The task is to identify which of 8 point defects in crystals that contain nitrogen has a change in volume per atom within 0.1 % of 1.2 %, calculating the change in volume per atom with HSE06 in the unnamed code for one candidate at a time.

Values of distance to the site's neighbours from earlier calculations are available for all candidates and are shown in the following table.

<table>
<tr><th>candidate</th><th>crystal structure</th><th>defect</th><th>mean distance to neighbours (Å)</th></tr>
<tr><td>Hf2TiN3</td><td>P2_1/m</td><td>25% Zr</td><td>2.26</td></tr>
<tr><td>Al3AsN2</td><td>I-4m2</td><td>11.1% Se, −0.75% biaxial strain in the (001) plane</td><td>2.40</td></tr>
<tr><td>ZrHfN2</td><td>P-6m2</td><td>Ta-doped, cell of 36 atoms</td><td>2.22</td></tr>
<tr><td>Zr3SiGe2N8</td><td>Imm2</td><td>Nb-doped, cell of 28 atoms</td><td>2.13</td></tr>
<tr><td>NbN</td><td>NiAs type</td><td>F-doped, cell of 36 atoms</td><td>2.30</td></tr>
<tr><td>MoN</td><td>P6_3mc</td><td>Mn-doped, cell of 32 atoms</td><td>2.12</td></tr>
<tr><td>TiN</td><td>rock salt</td><td>Lu-doped, cell of 32 atoms</td><td>2.21</td></tr>
<tr><td>ZrN</td><td>rock salt</td><td>Ag-doped, cell of 54 atoms</td><td>2.41</td></tr>
</table>

The search draws on a trend seen earlier for point defects in crystals that contain nitrogen: a larger distance to the site's neighbours mostly comes with a larger change in volume per atom.

The search begins with Nb-doped Zr3SiGe2N8, which gives -0.8 %.

The result falls short of the target. Moving to a larger distance to the site's neighbours, we take F-doped NbN (2.30 Å), which gives 1.2 %.

This value matches the target of 1.2 % within the tolerance, so the search ends with this crystal.